### Workflow record: volume per atom of ScTaPb2O6 (P4/mmm) controlled by pressure

This search looked for the pressure that brought the volume per atom of ScTaPb2O6 (P4/mmm) to 13.16 Å³, with a tolerance of 0.03 Å³, using PBE in VASP 6.6.1. Only the settings 0, 2, 4 and 8 GPa were available for the runs.

A first calculation was made at 2 GPa. The result was 13.62 Å³.

The current value was too high, and pressure lowers the volume per atom. Accordingly, 4 GPa was chosen as the next setting. Its run gave 13.46 Å³.

A linear estimate from the last two runs put the target at about 7.8 GPa, so the next run was made at the nearest available setting, 8 GPa. It gave 13.17 Å³.

The result lay close enough to the target of 13.16 Å³, so the search stopped here.